## Identifying a crystal with a prescribed effective electron mass among crystals that contain sodium

The aim is to identify which of 15 crystals that contain sodium has an effective electron mass of 0.25 mₑ, to within 0.02 mₑ. The effective electron mass is calculated with PBEsol in ABINIT, one candidate at a time.

Previous calculations have established the band gap of each candidate. The table below presents these values.

| candidate | structure | band gap (eV) |
|---|---|---|
| RbNa3Li4O4 | Pm | 2.493 |
| NaTiSnBiO6 | R3 | 2.304 |
| NaTa2AgO6 | Amm2 | 2.199 |
| NaLu2AgO4 | I-4m2 | 0.347 |
| NaAlO2 | P4_12_12 | 3.655 |
| Na3AuO | Pm-3m | 1.000 |
| Na2Se | antifluorite | 1.961 |
| Na2ScInO4 | P-3m1 | 1.294 |
| NaLiAl2O4 | C222_1 | 4.084 |
| NaClO3 | P2_1/m | 5.090 |
| NaSbO3 | Cmcm | 0.980 |
| Na5Li3O4 | P-43m | 2.708 |
| NaInO2 | R-3m | 1.979 |
| Na2O | antifluorite | 1.971 |
| Na3Li5O4 | P-43m | 3.418 |

The choice of candidates draws on earlier results for crystals that contain sodium, which indicate that a larger band gap mostly goes together with a larger effective electron mass.

The first candidate is RbNa3Li4O4, with an effective electron mass of 0.44 mₑ. To lower the result, a candidate with a smaller band gap is selected, namely NaInO2 (1.979 eV). It yields 0.27 mₑ. With a value of 0.27 mₑ, NaInO2 lies within the tolerance of the target, and two runs suffice.